Finding a crystal with a set Young's modulus among crystals that contain arsenic

Among 11 crystals that contain arsenic, which reaches a Young's modulus of 190.91 GPa to within 2.00 GPa? SevenNet 0.13.0 calculations with SevenNet-0, one candidate at a time, will tell.

The candidates and their mean nearest-neighbour distances, as obtained in earlier calculations:

\begin{tabular}{lrr}
\hline
candidate & structure & mean nearest-neighbour distance (Å) \\
\hline
Al3AsP2 & P3m1 & 2.3897 \\
ZnGeAsP & R3m & 2.4097 \\
AsP2N5 & Cm & 1.6959 \\
Ga2AsP & R3m & 2.4036 \\
Y4As3F3 & P2/m & 2.3808 \\
Gd2GaAu2As & P-6m2 & 2.8080 \\
Mg2SiGeAs4 & I-4 & 2.4590 \\
Al2Ga3InAs2N4 & Cm & 2.0496 \\
Ga2AsP & P-4m2 & 2.4158 \\
GaIn5As2N4 & P31m & 2.2190 \\
Mg2SiSnAs4 & I-4 & 2.4874 \\
\hline
\end{tabular}

Guide for the choice: in earlier results for crystals that contain arsenic, the Young's modulus was mostly lower where the mean nearest-neighbour distance was larger.

First run: Mg2SiSnAs4, giving 39.87 GPa. The value falls short of the target, so the next candidate has a smaller mean nearest-neighbour distance. AsP2N5, at 1.6959 Å, gives 191.93 GPa. This crystal matches the target value 190.91 GPa, so the search stops after two runs.